## Setting the density of NiCuRu2 (Pmmm) by varying the biaxial strain in the (001) plane

Our question concerns NiCuRu2 (Pmmm): which biaxial strain in the (001) plane yields a density of 10.67 g/cm³ within 0.02 g/cm³? We proceed by running PET-OMat-S calculations in UPET. Calculations are available only at -1.5, 0, +1.5 and +3 %, so the answer has to be one of these settings.

A first calculation at 0 % yields 10.64 g/cm³.

The value so far is too low. Since stretching a crystal usually lowers its density, the next setting to try is -1.5 %, which gives 10.73 g/cm³.

The target of 10.67 g/cm³ lies between the results for -1.5 % and 0 %, which are neighbouring settings, but neither result is within the tolerance. The closer of the two is 0 %, at 10.64 g/cm³. A straight line between them would reach the target at about -0.5 %.